Crystals of space group P-62m screened for a given density

This search went through 8 crystals of space group P-62m to find one with a density of 8.7 g/cm³, within 0.4 g/cm³, with the density obtained for each candidate in turn from PBEsol calculations in VASP.

The known mean atomic mass of each candidate is given below.

```
candidate	mean atomic mass (u)
TaGaP	93.88
VGaP	50.55
Zr3Cu4Si2	64.89
Mg5Pb	54.79
Hf6FeSb2	152.26
Mg10CdPb	46.89
Ta5NbN6	90.14
NbGaP	64.53
```

We used a trend seen in earlier results for crystals of space group P-62m: a higher mean atomic mass mostly went with a higher density.

1. First, Ta5NbN6 was calculated, giving a density of 13.3 g/cm³.
2. Because the last result was too high, Mg10CdPb, with a lower mean atomic mass of 46.89 u, was calculated next and gave 3.5 g/cm³.
3. From the last two results, a linear estimate pointed to a mean atomic mass of about 69.84 u. Among the remaining candidates, Zr3Cu4Si2 was closest, with 64.89 u, and its result was 7.1 g/cm³.

After three runs, the search was stopped. The results and the search rule placed the mean atomic mass of the wanted crystal between 64.89 u and 90.14 u, and no remaining candidate had a value there. Of the crystals computed, Zr3Cu4Si2 came closest, with 7.1 g/cm³ against the target of 8.7 g/cm³.